# Tuning the density of InAuTeS (R3m) by pressure

The target is a density of 6.873 g/cm³ for InAuTeS (R3m), with a tolerance of 0.030 g/cm³. The pressure is varied between runs, each calculated with PBE in CP2K. At settings other than 0, 1.5, 3 and 4.5 GPa, no runs could be done.

The first run, at 0 GPa, gives 6.606 g/cm³. The current result is too low, and pressure raises the density. This fixes the side on which the next setting is chosen. At 1.5 GPa the calculation gives 6.878 g/cm³. The deviation from the target is now within the tolerance, and the search is concluded. Interpolating between the calculated points, exactly 6.873 g/cm³ would be reached at about 1.47 GPa.